Which of 10 tin-doped crystals has a maximum gap near the Fermi level of 3.58 eV, within a tolerance of 0.10 eV? To answer this, the maximum gap near the Fermi level is computed for each candidate in turn with HSE06 in the unnamed plane-wave code.

Previous calculations have established the distance to the site's neighbours of each candidate, and these values are summarized in the table.

```
candidate,crystal structure,defect,mean distance to neighbours (Å)
LaTaO4,Cmc2_1,"Sn-doped, cell of 24 atoms",2.045
GeS2,Fdd2,"Sn-doped, cell of 36 atoms",2.404
NbGaO4,C2/m,"Sn-doped, cell of 36 atoms",2.046
Al2O3,Pbcn,"Sn-doped, cell of 40 atoms",2.160
MgPb5Se4S2,C2/m,"Sn-doped, cell of 48 atoms",3.045
SiC,R3m,"Sn-doped, cell of 40 atoms",2.067
TiFe4Si3,P4/mmm,"Sn-doped, cell of 32 atoms",2.456
Zn2AlCuTe4,I-42m,"Sn-doped, cell of 40 atoms",2.901
SiO2,P3_221,"Sn-doped, cell of 27 atoms",1.912
Na3InP2O8,C2/m,"Sn-doped, cell of 56 atoms",1.927
```

For tin-doped crystals, the maximum gap near the Fermi level has been found in most cases to decrease as the distance to the site's neighbours increases, which informs the selection of the next candidate.

The initial candidate, Sn-doped MgPb5Se4S2, gives a value of 1.11 eV. The value lies below the target. The next candidate is therefore Sn-doped TiFe4Si3, with a smaller distance to the site's neighbours of 2.456 Å, and its calculation yields 1.10 eV. For Sn-doped TiFe4Si3, the result moved away from the target in spite of the rule of thumb. Evidently the distance to the site's neighbours is not all that matters, and further candidates are considered. As the result is too low, Sn-doped SiO2 is chosen next, its distance to the site's neighbours of 1.912 Å being smaller. It produces 6.16 eV. A linear estimate based on the last two calculations gives a distance to the site's neighbours of approximately 2.189 Å. The search continues with Sn-doped Al2O3, whose distance to the site's neighbours of 2.160 Å is the nearest available, and obtains 4.18 eV. The value lies above the target. The next candidate is therefore Sn-doped GeS2, with a larger distance to the site's neighbours of 2.404 Å, and its calculation yields 3.54 eV. At 3.54 eV, the value obtained for Sn-doped GeS2 meets the target, and the search concludes after five runs.